# On the biaxial strain in the (10-10) plane required for a given band gap of GaN (wurtzite)

For GaN (wurtzite), the biaxial strain in the (10-10) plane is sought at which the band gap equals 3.07 eV within a tolerance of 0.03 eV. The calculations are done with HSE06 in VASP. Calculations can be carried out only at the following settings: 0, +1, +2 and +3 %.

A first run is made at 0 %. It gives 3.25 eV.

The first run, at the extreme setting, gave a value that was too high, which leaves only one direction open. The run at +1 % comes next and yields 3.07 eV.

This lies within the tolerance of the target value, and no further runs are needed.